## Crystals of space group P-43m screened for a given maximum zone-centre phonon frequency without LO shift

Sought is a crystal among 10 crystals of space group P-43m whose maximum zone-centre phonon frequency without LO shift is 596 cm⁻¹ (within 20 cm⁻¹). Candidates are calculated one after the other with GFN1-xTB, using tblite 0.8.0.

For reference, bulk modulus is listed below for all candidates, taken from calculations made earlier.

```
candidate,bulk modulus (GPa)
Ge3C5,215.0
Ge7Sn,69.5
Si3Ge5,74.1
NaAg3I4,34.0
Ga4As3P,60.6
Al4As3P,68.4
Ag3AuCl4,43.1
Si3SnC4,191.4
In4As3P,56.0
Al3InP4,69.4
```

The candidates were chosen with the help of a trend seen in earlier results for crystals of space group P-43m: where the bulk modulus is higher, the maximum zone-centre phonon frequency without LO shift is mostly higher as well.

A first calculation for Ge3C5 yields 825 cm⁻¹.

Since the value is too high, a lower bulk modulus is looked for. Si3SnC4 (191.4 GPa) is chosen and gives 727 cm⁻¹.

With the result above the target, Si3Ge5 is calculated next, as its bulk modulus of 74.1 GPa is lower. This yields 327 cm⁻¹.

Search outcome: no match. According to the guiding rule and the values computed so far, the wanted crystal should have a bulk modulus in the range 74.1 GPa to 191.4 GPa. No candidate left untested falls within this range. The closest value, 727 cm⁻¹, was given by Si3SnC4.